**Target volume per atom for TaNi2 (I4/mmm), varying the biaxial strain in the (100) plane**

Goal: find the biaxial strain in the (100) plane at which the volume per atom of TaNi2 (I4/mmm) reaches 13.527 Å³, within 0.010 Å³. Calculations with MACE-MPA-0 in MACE answer this. Runs are possible only at 0, +0.75, +1.5 and +2.25 %.

At 0 % the result is 13.384 Å³. Stretching a crystal usually gives it more volume. With the current value too low, that points to +0.75 %, which gives 13.457 Å³. Drawing a straight line through the last two results puts the target near +1.47 %. Next run at +1.5 %, the nearest available, gives 13.526 Å³. Target reached within the tolerance after three runs, so no further runs are needed.